We seek the strain along [010] under uniaxial stress at which Ta2AsP (Imm2) has a volume per atom of 16.93 Å³, within 0.01 Å³. The calculations use PBE in CP2K. The available settings are 0, +1.5, +3 and +4.5 %. No others can be used.

At 0 %, the first run yields 16.70 Å³. The value so far is too low. We know that stretching a crystal usually gives it more volume. The next setting is therefore +3 %. It gives 16.85 Å³.

A linear estimate puts the target at about +4.6 %. The closest setting we can use is +4.5 %. This yields 16.92 Å³. The target of 16.93 Å³ is met within the tolerance. The search stops here.